Pressure as a handle on the density of V4CN3 (P3m1)

At which pressure does the density of V4CN3 (P3m1) come to 4.99 g/cm³, within 0.01 g/cm³? Calculations with PBE in VASP 6.6.1 answer this. The settings that can be run are 0, 1.5, 3 and 4.5 GPa, and nothing in between.

The first run, at 0 GPa, gives 4.89 g/cm³. So far the result is too low, and it is known that pressure raises the density. The search therefore continues with 3 GPa and obtains 4.96 g/cm³. Drawing a straight line through the last two results gives an estimate of about 4.3 GPa. We run at 4.5 GPa, the nearest available setting, and get 4.99 g/cm³. The target of 4.99 g/cm³ is now met within the tolerance, and the search is complete.